Finding the thickness of a film with (11-20) faces at which WN (wurtzite) has a desired mean nearest-neighbour distance

To establish the thickness of a film with (11-20) faces at which the mean nearest-neighbour distance of WN (wurtzite) equaled 1.9504 Å to within 0.0010 Å, a series of PBEsol calculations was run in Quantum ESPRESSO. Only the settings 4.3, 5.8, 7.2 and 8.7 Å were available for the calculations.

At 8.7 Å, the initial run resulted in 1.9869 Å. An extreme setting was used first, and its result was too high. This left settings on one side only. Of these, 5.8 Å was calculated next, with a result of 1.9538 Å. Continuing in the same direction beyond the last setting, a run at 4.3 Å gave 1.9505 Å. The target of 1.9504 Å was thus met within the tolerance, and no further runs were made.